The strain along [1-100] under uniaxial stress at which ZrTaCN (P3m1) reaches a target transverse strain

At which strain along [1-100] under uniaxial stress does the transverse strain of ZrTaCN (P3m1) come to -0.255 %? We accept results within 0.050 %. The calculations use PBEsol in Quantum ESPRESSO 7.5. Only the following settings are possible for the runs: -2.4, -1.2, +1.2 and +2.4 %.

We start at -2.4 %. The result is 0.554 %. It is known that a crystal that is stretched in one direction usually shrinks across it. The current value is too high, so the next setting was +1.2 %. This run gave -0.251 %. That is close enough to the target of -0.255 %. The search stops here.